This brief looks for the biaxial strain in the (0001) plane at which Cd2TeSe (P3m1) has a strain normal to the plane of 0.61 %, to within 0.10 %. The calculations use bond-order and are run with LAMMPS. For reference, the available settings are -1.6, -0.8, +0.8 and +1.6 %, and no others.

The first run, at -1.6 %, gives 1.25 %. The value so far is too high. Since a crystal that is stretched in a plane usually gets thinner across it, the next run moves to +0.8 %, which gives -0.59 %. From the last two runs, a linear estimate gives roughly -0.77 %. The next run is at -0.8 %, the nearest available setting, with a result of 0.62 %. The result meets the target within the tolerance, which ends the search after three runs.